At which strain along [001] under uniaxial stress does the volume per atom of Al3In2As3P2 (Cm) come to 24.92 Å³, within 0.02 Å³? This is determined below with PBE in VASP 6.6.1. The settings considered here are restricted to 0, +0.8, +1.6 and +2.4 %.

A first calculation at 0 % gives 24.56 Å³. It is known that stretching a crystal usually gives it more volume. With the current value too low, the calculation was therefore repeated at +0.8 %, which yielded 24.67 Å³.

A straight line through the last two runs reaches the target at about +2.62 %. The nearest available setting, +2.4 %, gives 24.91 Å³. The result is therefore sufficiently close to the target of 24.92 Å³, and no further runs were needed.